Finding the thickness of a film with (11-20) faces at which NaLaSeO (R3m) reaches a target band gap

The aim is to find the thickness of a film with (11-20) faces at which NaLaSeO (R3m) has a band gap of 1.704 eV, within 0.030 eV. Each run is a PBE calculation in VASP. The choice of setting is restricted to 4, 8, 12 and 16 Å.

Starting at 8 Å gives 2.350 eV. This is above the target. One run does not show which way to go, so a second run is made at 16 Å. It gives 1.692 eV. This matches the target within tolerance. Two runs in total.